The target is a change in volume per atom of 3.365 %, within 0.200 %, among 13 point defects in crystals that contain selenium. Calculations with r2SCAN+D3(BJ) in GPAW 26.7.0 were done for one candidate at a time. The distance to the site's neighbours of each candidate is already known from earlier calculations and is listed in the table below.

| candidate | crystal structure | defect | mean distance to neighbours (Å) |
|---|---|---|---|
| WTeSe | P6_3mc | As-doped, cell of 24 atoms | 2.52 |
| VWSe2S2 | P3m1 | 25% P | 2.31 |
| In6Te3Se2S | P3m1 | 16.7% Cd | 2.76 |
| W2TeSe2S | P3m1 | 25% P | 2.38 |
| Al2TeSe | P6_3mc | P-doped, cell of 32 atoms | 2.36 |
| Ta2W2TeSe7 | Cm | I-doped, cell of 24 atoms | 2.79 |
| GaIn3Se3S | P3m1 | 16.7% Sn, −2% biaxial strain in the (0001) plane | 2.81 |
| W3MoSeS7 | P3m1 | 4.76% Sb | 2.75 |
| PtSnSe3S | Pm | 25% Al | 2.54 |
| GaSe | P6_3/mmc | Cd-doped, cell of 32 atoms | 2.58 |
| Sb4Se3S3 | P2_1/m | 12.5% Cd | 2.78 |
| Zn5TeSe4 | R3m | Bi-doped, cell of 30 atoms | 2.90 |
| Ga3InSe4 | P3m1 | 25% Sb, −1% biaxial strain in the (0001) plane | 2.87 |

Among point defects in crystals that contain selenium, previous results show that the change in volume per atom is mostly larger where the distance to the site's neighbours is larger, so the choice was guided by the distance to the site's neighbours.

1. I began with Sb4Se3S3 with 12.5% Cd, which gives -2.071 %.
2. As this is too low, a crystal with a larger distance to the site's neighbours was needed, and Bi-doped Zn5TeSe4, at 2.90 Å, gives 3.300 %.

This is within the tolerance, so this crystal is the one that was being looked for.